Goal: find the biaxial strain in the (001) plane at which the mean nearest-neighbour distance of WMo (Cmmm) equals 2.6766 Å to within 0.0070 Å. Method: RPBE calculations in GPAW 26.7.0. The available settings are -3.6, -2.4, -1.2 and 0 %. Values between them cannot be run.

At 0 %, the first run gives 2.7531 Å. The next run uses -1.2 % and gives 2.7296 Å. This choice follows from two facts: the value so far is too high, and stretching a crystal usually moves its atoms apart.

A straight line through the last two runs reaches the target at about -3.9 %. The nearest available setting is -3.6 %, and it gives 2.6633 Å. Between -3.6 % and -1.2 % the result passes the target. The run at -2.4 %, inside this range, gives 2.6965 Å. Settings -3.6 % and -2.4 % bracket the target of 2.6766 Å, yet both results lie outside the tolerance, and no setting exists between them. The best available result is therefore 2.6633 Å, obtained with -3.6 %. Drawing a straight line between the two results gives about -3.1 % as the point where the target would be reached.